## Screening crystals that contain oxygen by shear modulus

This search looks for a crystal among 10 crystals that contain oxygen whose shear modulus comes to 112 GPa, to within 4 GPa. Each is calculated in turn with SevenNet-0 in SevenNet 0.13.0. Formation energy of the candidates, from earlier calculations:

```
candidate   structure  formation energy (eV/atom)
Hf2SiGeO8        P2/m                      -2.758
MgAl2O4          Imma                      -2.969
ZrHf3O8            P1                      -3.540
ZrHfS2O2         Cmmm                      -2.375
BaCa3O          Pm-3m                      -0.943
Sr2ZrRuO6      P4/mmm                      -2.484
Ba3Ti2SnO9      P-3m1                      -2.835
PbSO4          Pmn2_1                      -1.491
NbSeO            Cmmm                      -1.535
ZrHfGe2O8          Pm                      -2.474
```

The choice follows a trend seen before in crystals that contain oxygen. A higher formation energy there mostly means a lower shear modulus.

1. The first crystal calculated is NbSeO, with a shear modulus of 46 GPa.
2. This lies below the target. A crystal with a lower formation energy is tried next: MgAl2O4, at -2.969 eV/atom. The result is 110 GPa.

Match found after two runs: this is the crystal that was sought.